Our goal is a longitudinal speed of sound of 2.3 km/s, within 0.2 km/s, and the candidates are 12 crystals of space group Pm-3m. Each is calculated separately with PBEsol using VASP. From earlier calculations, we know the volume per atom of each candidate. The values are collected in the table below.

| candidate | volume per atom (Å³) |
|---|---|
| La4BiSb3 | 33.9 |
| Sr3PbO | 26.9 |
| Sr4Se3O | 27.3 |
| MgNi3O4 | 8.8 |
| Mg8GeSn3 | 24.5 |
| Ca4Te3Se | 29.9 |
| RbK3I4 | 44.7 |
| Rb4I3Br | 46.8 |
| Mg8Ge3Sn | 22.4 |
| La4AsP3 | 27.1 |
| Hf3TiN4 | 10.9 |
| MgNi3C | 10.7 |

Among crystals of space group Pm-3m, a larger volume per atom has mostly gone together with a lower longitudinal speed of sound in earlier results, and the search uses this to decide which candidate to try. The search begins with La4AsP3, which yields 5.0 km/s. Being above the target, the result points toward a larger volume per atom, so we calculate Rb4I3Br (46.8 Å³) and find 2.3 km/s. With that, the search is over, since this crystal matches the target within the tolerance after two runs.